Search over share of Mn replaced by Nb for a set lattice parameter a of Mn3Ge (Pm-3n)

At what share of Mn replaced by Nb does the lattice parameter a of Mn3Ge (Pm-3n) reach 4.478 Å, within 0.030 Å? To be settled by PBEsol calculations in the unnamed code. Calculations are limited to the settings 0, 33.3, 66.7, 83.3 and 100 %.

First run at 100 %: 5.105 Å. An end setting was used first and its value is too high. Only one side is left to search, and 66.7 % comes next, with 4.907 Å. Still short of the target after the last step, so further in the same direction, to 0 %. Result: 4.469 Å. That meets the target of 4.478 Å within tolerance. No further runs needed. For exactly 4.478 Å, interpolation between the runs gives a setting of about 1.4 %.